Calculations with PET-MAD-S 1.6 in UPET were used to find the pressure at which the lattice parameter a of AlAs (zinc blende) came to 5.65 Å, to within 0.01 Å. Runs were available for 0, 1, 2 and 3 GPa, and only for these.

Starting at 0 GPa, the calculation returned 5.68 Å.

The value so far was too high. Because pressure usually shortens the lattice parameters, the next run used 1 GPa, which gave 5.65 Å. With this the target of 5.65 Å was met within the tolerance, and the search stopped.